Among 11 crystals that contain scandium, I looked for one with a minimum direct gap of 0.525 eV to within 0.100 eV, running PBE in CP2K on one candidate after the other. Before these calculations, the structures had been relaxed with PBE+D3(BJ).

The table below gives the known mean atomic mass of each candidate.

<table>
<tr><th>candidate</th><th>mean atomic mass (u)</th></tr>
<tr><td>ScVAs2Cl2 (Pm)</td><td>52.77</td></tr>
<tr><td>ScAuI4 (C2/m)</td><td>124.92</td></tr>
<tr><td>ScAlO3 (P3m1)</td><td>23.99</td></tr>
<tr><td>ScAuBr4 (C2/m)</td><td>93.59</td></tr>
<tr><td>ScTaCl8 (P2)</td><td>50.95</td></tr>
<tr><td>ScSbTeSe2 (R3m)</td><td>90.45</td></tr>
<tr><td>YScCl6 (R3)</td><td>43.32</td></tr>
<tr><td>ScSb3Te4Se2 (Pm)</td><td>107.86</td></tr>
<tr><td>ScAuO2 (P3m1)</td><td>68.48</td></tr>
<tr><td>ScNbCl8 (P2)</td><td>42.15</td></tr>
<tr><td>ScVCl8 (P2)</td><td>37.95</td></tr>
</table>

Among crystals that contain scandium, a higher mean atomic mass has mostly gone with a smaller minimum direct gap in earlier results, so the next candidate is chosen accordingly.

Starting with ScAuBr4, the calculated minimum direct gap is 0.717 eV. That is too high, so the next pick has a higher mean atomic mass: ScSb3Te4Se2, with 107.86 u. It gives 0.567 eV. This is close enough to 0.525 eV, and the search ends here after two runs.